This section follows a search through 11 crystals that contain rhenium for a density of states near the Fermi level of 0.88 states/eV per atom, with a tolerance of 0.02 states/eV per atom, where each candidate was calculated in turn with r2SCAN in GPAW. The following table gives the known mean atomic mass of each candidate.

```
candidate         mean atomic mass (u)
NbRe (Cmmm)                     139.56
HfNbRe2 (C2/m)                  160.95
GaAgRe2 (P4/mmm)                137.50
Re7W3 (P3m1)                    185.50
ReB (Cmcm)                       98.51
Cr3Re7 (P3m1)                   145.95
ReC2 (P6_3/mmc)                  70.08
ReB3 (R-3m)                      54.66
ReW (Cmmm)                      185.03
ReW3 (Immm)                     184.43
RuRe3 (P2_1/m)                  164.93
```

Earlier results for crystals that contain rhenium show that those with a higher mean atomic mass mostly have a higher density of states near the Fermi level, and this guided the choice of candidates.

The search begins with RuRe3, which gives a density of states near the Fermi level of 0.82 states/eV per atom.

To raise the value, the search moves to a higher mean atomic mass and takes ReW3 (184.43 u), which gives 0.59 states/eV per atom.

Against the expected trend, the result for ReW3 lies further from the target, a sign that more than the mean atomic mass matters. The search proceeds. Since the result lies below the target, the next candidate has a higher mean atomic mass. It is Re7W3, at 185.50 u, and it gives 0.87 states/eV per atom.

The value is close enough to 0.88 states/eV per atom to identify this crystal as the one sought, after three runs.